**Searching crystals that contain oxygen for a specified density**

Which of 9 crystals that contain oxygen has a density of 8.70 g/cm³, within 0.10 g/cm³, is determined by calculating the density of one candidate at a time with revPBE+D3(BJ) in CP2K 2026.2.

The following table lists the mean atomic mass, already known, for each candidate.

```
candidate         mean atomic mass (u)
MgO2 (R-3m)                      18.77
Sr3PbO (Pm-3m)                   97.21
SnO2 (I4_1/amd)                  50.24
GeO2 (I4_1/amd)                  34.88
ZnGa2O4 (spinel)                 38.40
GeO2 (I-42d)                     34.88
MgSiO3 (C2/m)                    20.08
MgZnO2 (P4/mmm)                  30.42
SrHg2SnO5 (P3m1)                 76.39
```

Earlier results show that for crystals that contain oxygen the density is mostly higher when the mean atomic mass is higher. The choice of candidates follows this trend.

MgZnO2 is calculated first. Its density is 5.22 g/cm³.

With the value too low, the next choice is SrHg2SnO5, whose mean atomic mass of 76.39 u is higher. The calculation gives 8.70 g/cm³.

This meets the target within the tolerance, and the crystal sought is thus identified.